For MgO (rock salt), the biaxial strain in the (111) plane is sought at which the minimum direct gap equals 4.802 eV to within 0.040 eV. The runs use PBEsol in Quantum ESPRESSO. Calculations can be done at -1.5, 0, +1.5 and +3 % and at no other setting.

Starting at 0 %, the result is 4.634 eV. This is too low, and one run does not show which way to go, so a second run is made at +1.5 %. It gives 4.300 eV.

The direction of the last step was wrong. A run on the other side, at -1.5 %, gives 4.817 eV. This is within the tolerance, and the search ends.

All runs described in this section are collected in the following table in the order they were carried out.

```
strain (%)  minimum direct gap (eV)
0                             4.634
1.5                           4.300
-1.5                          4.817
```